This search looked for the biaxial strain in the (100) plane that brought the minimum direct gap of LuYO3 (Pnma) to 4.8 eV, within 0.1 eV, using r2SCAN calculations in VASP. The calculations could be set up only at the following settings: -1.5, 0, +1.5 and +3 %.

The search began at 0 %, which gave 5.0 eV. The value was above the target. With only one run the direction was unknown, so a second run followed at -1.5 %, giving 5.1 eV. From the last two runs, a linear estimate placed the target near +3.0 %. The closest setting that could be used was +3 %, where the value was 4.5 eV. With the target between the values at 0 % and +3 %, the next setting was +1.5 %, which gave 4.8 eV. Since this lay within the tolerance, the search was complete.

Every run mentioned above appears in the table below, in the order it was made.

```
strain (%)  minimum direct gap (eV)
0                               5.0
-1.5                            5.1
3                               4.5
1.5                             4.8
```